# Finding a crystal with a target band gap among crystals that contain aluminium

In this example we have 14 crystals that contain aluminium and want to find one whose band gap is 6.656 eV, within 0.100 eV. The band gap is calculated for one candidate at a time, using AM05 in Quantum ESPRESSO. For these calculations we started from crystal structures that had been relaxed with r2SCAN.

Before calculating anything, we collect the known mean atomic mass of every candidate in a table.

```
candidate,structure,mean atomic mass (u)
AlIn3Sb2As2,C2,96
Ti4AlInC2,P-6m2,45
KAlF4,I-4m2,24
CaAlBiO,P6_3mc,73
AlGaIn2Sb2As2,Cm,90
Ba6AlGaO10,I-42m,60
CaAlPO,P6_3mc,29
Al5In3N8,P3m1,37
LaAlO3,cubic perovskite,43
Al3Ga2As3P2,R3m,51
Hf2NbAlO8,I-4,50
AlGaFe2Co4,P4/mmm,56
AlInFe4B4,Cmmm,41
Y2AlN3,Immm,41
```

To choose among the candidates, we rely on earlier results for crystals that contain aluminium. In those, a higher mean atomic mass has mostly been accompanied by a smaller band gap.

A first calculation for AlInFe4B4 gives 0.000 eV.

This is too low, so we next try a crystal with a lower mean atomic mass: KAlF4, whose mean atomic mass is 24 u. It gives 6.724 eV.

That is close enough to 6.656 eV, which makes this crystal the one we wanted. We needed two runs to find it.